A target bulk modulus among crystals of four elements

Among 10 crystals of four elements, the aim is to find one with a bulk modulus of 174.6 GPa, within 4.0 GPa, by calculating the bulk modulus with MACE-MPA-0 in MACE 0.3.16 for one candidate after another.

For each candidate, earlier calculations give the volume per atom shown in the table.

```json
[
  {"candidate": "Co5Ni2Si2Ge2", "structure": "P3m1", "volume per atom (Å³)": 11.84},
  {"candidate": "CaNbAsO6", "structure": "P312", "volume per atom (Å³)": 13.00},
  {"candidate": "Zn4SiGe3O12", "structure": "R3", "volume per atom (Å³)": 9.65},
  {"candidate": "Sc2CdSnO6", "structure": "P-6m2", "volume per atom (Å³)": 13.65},
  {"candidate": "CoNiSiS4", "structure": "Cm", "volume per atom (Å³)": 16.30},
  {"candidate": "Sc3Ga4InO12", "structure": "C2/m", "volume per atom (Å³)": 11.52},
  {"candidate": "Ga2InBiO6", "structure": "P-3m1", "volume per atom (Å³)": 12.87},
  {"candidate": "Co3Cu2Ag2Rh", "structure": "P1", "volume per atom (Å³)": 13.51},
  {"candidate": "Zr6FeTeS", "structure": "P-6", "volume per atom (Å³)": 19.87},
  {"candidate": "KLi3Nb4O12", "structure": "R3", "volume per atom (Å³)": 12.04}
]
```

For crystals of four elements, earlier results indicate that the bulk modulus is mostly lower where the volume per atom is larger. The search uses this as a guide.

To begin with, CaNbAsO6 is calculated and yields 102.5 GPa.

That is too low, so a crystal with a smaller volume per atom comes next: Sc3Ga4InO12, whose volume per atom is 11.52 Å³. It gives 167.1 GPa.

Since the result is too low, the next candidate has a smaller volume per atom. This is Zn4SiGe3O12, at 9.65 Å³, and it gives 193.1 GPa.

The search ends here without a suitable crystal. Its guiding rule, applied to the results obtained so far, points to a volume per atom between 9.65 Å³ and 11.52 Å³, yet no remaining candidate lies in this interval. Closest was Sc3Ga4InO12, with 167.1 GPa.